### Dependence of the minimum direct gap of Ga3InO6 (Cm) on pressure

This section determines the pressure for which the minimum direct gap of Ga3InO6 (Cm) is 2.03 eV within 0.01 eV. All runs use PBE in Quantum ESPRESSO. All structures used here had previously been relaxed with PBEsol. Runs are available at 0, 1.5, 3, 4.5 and 6 GPa and at no intermediate or further settings.

At 0 GPa, the first calculation gives 1.90 eV. With the first run at the edge of the range giving too low a value, the search could only move in one direction. 3 GPa was therefore used next and gave 1.98 eV. Drawing a straight line through the last two points puts the target near 4.9 GPa. The run at 4.5 GPa, the nearest available setting, gives 2.03 eV. This is sufficiently close to the target of 2.03 eV, so the search ends after three runs.